This workflow searches for the biaxial strain in the (001) plane that brings the density of ZnSe (zinc blende) to 5.28 g/cm³ (tolerance 0.01 g/cm³). Each run is a PBEsol calculation in VASP. Only the settings -3, -1.5, 0, +1.5 and +3 % are available for runs in this workflow.

The search begins with a run at 0 %. The result is 5.35 g/cm³. At this point the result is too high. It is known that stretching a crystal usually lowers its density, so the search moves to +3 %, obtaining 5.24 g/cm³. A linear estimate from the last two results puts the target at roughly +1.9 %, so the next run is at +1.5 %. It gives 5.29 g/cm³. The result is close enough to 5.28 g/cm³, and the search stops here after three runs.